### Search over share of Zr replaced by Hf for the target volume per atom of CaZrS3 (Pnma)

At what share of Zr replaced by Hf does the volume per atom of CaZrS3 (Pnma) reach 21.91 Å³, within 0.03 Å³? Calculations with MACE-MPA-0 in MACE 0.3.16 were used to find out. Calculations are available only at the following settings: 0, 25, 50, 75 and 100 %.

The search begins at 75 %, which gives 21.78 Å³.

The value is below the target. With only one point the direction is not yet known, so we tried 25 % next and got 22.04 Å³.

A straight-line estimate through the last two runs lands at about 50 %. Since 50 % is the nearest available setting, that was run next, giving 21.90 Å³.

This is within the tolerance of the target, so the search stops here after three runs.

The table below lists every run described above, in the order in which they were made.

```
share replaced (%)  volume per atom (Å³)
75                                 21.78
25                                 22.04
50                                 21.90
```